Searching crystals that contain silicon for a set bulk modulus

Which of 9 crystals that contain silicon had a bulk modulus of 69 GPa, within 5 GPa? We calculated one candidate after another with GFN1-xTB in tblite 0.8.0. Earlier calculations had given the volume per atom for every candidate, as listed below.

| candidate | volume per atom (Å³) |
|---|---|
| Si4SnC5 (P3m1) | 11.645 |
| SiGe7 (P-43m) | 24.030 |
| Si6SnC (R3m) | 19.766 |
| Si2Ge3Sn (Cmc2_1) | 24.402 |
| SiGe11 (P3m1) | 24.133 |
| TaSi3Ge4 (P-43m) | 22.911 |
| Si2GeSn (P31m) | 24.799 |
| TaSi5C6 (P31m) | 11.794 |
| SiC7 (P-43m) | 6.961 |

We relied on a trend seen earlier for crystals that contain silicon, where those with a larger volume per atom mostly had a lower bulk modulus. The search began with Si4SnC5, at 199 GPa. This was too high, so the next candidate had a larger volume per atom: TaSi3Ge4, at 22.911 Å³. It gave 78 GPa. Following a straight line through the last two points to a volume per atom of about 23.749 Å³, we chose SiGe7 (24.030 Å³). The result was 70 GPa. With this result the crystal was identified, and the search was complete.